The maximum zone-centre phonon frequency without LO shift of crystals that contain lead: a search for a given value

Calculations with SevenNet-l3i5 in SevenNet are performed on one candidate at a time to find which of 10 crystals that contain lead has a maximum zone-centre phonon frequency without LO shift of 264.8 cm⁻¹, within 20.0 cm⁻¹.

Values of the volume per atom are available from earlier calculations for all candidates and are collected in the table below.

| candidate | volume per atom (Å³) |
|---|---|
| SnPbTeS (R3m) | 29.64 |
| SrCaPb2O6 (P4/mmm) | 15.59 |
| BaNb2Al2Pb3O12 (I4mm) | 12.87 |
| CaPb2O5 (C2/c) | 16.16 |
| CaScPbBiO6 (F-43m) | 14.39 |
| ZrPb2O4 (I4/mmm) | 16.30 |
| GePb2C (P-4m2) | 25.95 |
| HfTi2Pb3O9 (P4/mmm) | 13.19 |
| Nb6PbSe16 (Amm2) | 27.10 |
| ZrAl2PbO6 (I-42m) | 10.59 |

Among crystals that contain lead, a larger volume per atom has been found in earlier results to go mostly with a lower maximum zone-centre phonon frequency without LO shift, and the selection was guided accordingly.

A value of 702.2 cm⁻¹ is found for the first candidate, HfTi2Pb3O9. The result lies above the target. Accordingly, GePb2C, whose volume per atom of 25.95 Å³ is larger, is calculated next and gives 429.6 cm⁻¹. The value is too high, and SnPbTeS, having a larger volume per atom of 29.64 Å³, is therefore examined. It gives 162.6 cm⁻¹. The last two results, joined by a straight line, indicate a volume per atom of approximately 28.23 Å³. The candidate closest to this, Nb6PbSe16 (27.10 Å³), gives 256.3 cm⁻¹. The target of 264.8 cm⁻¹ is reached within the tolerance, and the search was completed after four runs with this crystal.